Setting the volume per atom of TiN (rock salt) by variation of pressure

This entry records a search for the pressure at which TiN (rock salt) has a volume per atom of 9.410 Å³, to within 0.010 Å³. All runs use PBE in CP2K 2026.2. Calculations could be carried out only at the following settings: 0, 1.5, 3, 4.5 and 6 GPa.

A first calculation was made at 0 GPa. It gave 9.610 Å³.

It is known that pressure lowers the volume per atom. As the present value is too high, the search moved to 1.5 GPa, which gave 9.558 Å³.

The last two results, joined by a straight line, indicate roughly 5.8 GPa. At 6 GPa, the closest setting, the result was 9.411 Å³.

The target is thus met within the tolerance, and the search concludes.